### Worked exercise: finding the biaxial strain in the (001) plane that gives Sc3Ga2N5 (I4/mmm) a chosen in-plane stress

Exercise: find the biaxial strain in the (001) plane for which the in-plane stress of Sc3Ga2N5 (I4/mmm) equals -10.642 GPa to within 0.900 GPa. We use PET-OMat-S+D3(BJ), as implemented in UPET. The allowed settings are -2.4, -1.2, +1.2 and +2.4 %, and no others.

We begin at -1.2 %. The result is -5.021 GPa. The value so far is too high. We know that more stretching needs more tensile stress. This tells us which side to search. The next setting is -2.4 %, and it gives -11.024 GPa.

That is close enough to -10.642 GPa. No further run is needed. The exact target of -10.642 GPa would correspond, by interpolation, to about -2.32 %.